# The density of states near the Fermi level across crystals that contain niobium and the choice of a candidate

We search 14 crystals that contain niobium for a crystal with a density of states near the Fermi level of 1.202 states/eV per atom, accepting deviations up to 0.030 states/eV per atom. Each candidate is calculated separately with r2SCAN in VASP.

The candidates are listed below together with their mean atomic mass, which is known beforehand.

| candidate | structure | mean atomic mass (u) |
|---|---|---|
| Ba2NbRuO6 | Fm-3m | 56.5 |
| ZrNb3N4 | Pm-3m | 53.2 |
| NbO2 | I4_1/amd | 41.6 |
| Nb3Mo3C4 | P4mm | 61.5 |
| SrCaNb2O6 | P4/mmm | 41.0 |
| ZrNbSi2 | Pmmm | 60.1 |
| Ta2NbMoP4 | Pmm2 | 84.3 |
| NbAlN2 | R-3m | 37.0 |
| Ta3Nb3AlPt | R3 | 130.5 |
| NbP | WC type | 61.9 |
| BaNaNbBiO6 | F-43m | 55.8 |
| NbCo4W | F-43m | 85.4 |
| Nb2MoCN2 | P-6m2 | 53.6 |
| Nb3Ru | Cmcm | 94.9 |

Earlier results for crystals that contain niobium show that those with a higher mean atomic mass mostly also have a higher density of states near the Fermi level, and this guides the choice of the next candidate. As the first candidate we take BaNaNbBiO6. Its density of states near the Fermi level comes out at 0.171 states/eV per atom. Because the last result is too low, we move to Ta3Nb3AlPt, whose mean atomic mass of 130.5 u is higher. The calculation yields 1.194 states/eV per atom. With this value inside the tolerance, the crystal sought has been found, and the search ends after two runs.